The question is which of 14 crystals of four elements has a minimum direct gap of 0.55 eV, within 0.10 eV. I calculate the minimum direct gap with HSE03 in VASP 6.6.1, one candidate at a time. Before these calculations, all structures had been relaxed with PBEsol. I start from the mean atomic mass, which is available for all candidates:

| candidate | structure | mean atomic mass (u) |
|---|---|---|
| Cd2HgTe2Se | I-4m2 | 126.60 |
| K3Mo2BrO7 | P6_3/mmc | 38.55 |
| KScTi2O6 | I-42m | 27.58 |
| HfTiPb2O6 | R3m | 73.68 |
| BaSrTi2O6 | Fm-3m | 41.67 |
| MgPbTeSe | R3m | 109.52 |
| AlInCu2O4 | P-3m1 | 41.61 |
| Y2ScInN4 | P2/m | 49.20 |
| Mg2VBO6 | R3 | 20.64 |
| ScTaPb2O6 | Pmm2 | 73.63 |
| SnPb4TeS4 | R3m | 120.33 |
| ZrTi2Si3O12 | P1 | 25.73 |
| Si4GeSnN8 | Pm | 29.70 |
| Zr2SiGeO8 | Pmmm | 34.26 |

Earlier results for crystals of four elements show that those with a higher mean atomic mass mostly have a smaller minimum direct gap. This relation guides the choice among the candidates. For ZrTi2Si3O12, the first candidate, I get 5.64 eV. Since the result is above the target, I picked a crystal with a higher mean atomic mass: Cd2HgTe2Se, at 126.60 u. It gives 0.63 eV. That matches the target of 0.55 eV, and the search ends after two runs.